### A crystal with the wanted formation energy among crystals that contain cobalt

To find which of 10 crystals that contain cobalt reaches a formation energy of -0.485 eV/atom (within 0.020 eV/atom), I calculated candidates one after the other using r2SCAN in the unnamed code.

For each candidate, the mean nearest-neighbour distance is known from previous calculations:

| candidate | structure | mean nearest-neighbour distance (Å) |
|---|---|---|
| Nb3V3CoRh | R3 | 2.4958 |
| Al3CoNiCu | Amm2 | 2.3992 |
| CoNi3Pd4 | R3m | 2.5658 |
| TiCo2Mo | Cmmm | 2.5888 |
| ThGa4Co | Cmcm | 2.5545 |
| CoPtSi | half-Heusler | 2.3662 |
| CoNiAs2 | P-3m1 | 2.3970 |
| Mn2FeCo2Ni7 | Pm | 2.4751 |
| Al3FeCo4 | Im-3m | 2.4473 |
| Nb3Al5Co4 | Pm | 2.5959 |

The guide here was a trend from earlier results for crystals that contain cobalt, in which a larger mean nearest-neighbour distance mostly comes with a higher formation energy.

The first candidate was Al3FeCo4, and its formation energy came out as -0.447 eV/atom. Since the result was too high, I moved to a crystal with a smaller mean nearest-neighbour distance, Al3CoNiCu (2.3992 Å), and got -0.299 eV/atom. Contrary to the rule of thumb, Al3CoNiCu ended up further from the target, so other things besides the mean nearest-neighbour distance matter too. With the result too high, CoPtSi came next because of its smaller mean nearest-neighbour distance (2.3662 Å). It gave -0.497 eV/atom. That matches the target of -0.485 eV/atom, so the search among the crystals ended here after three runs.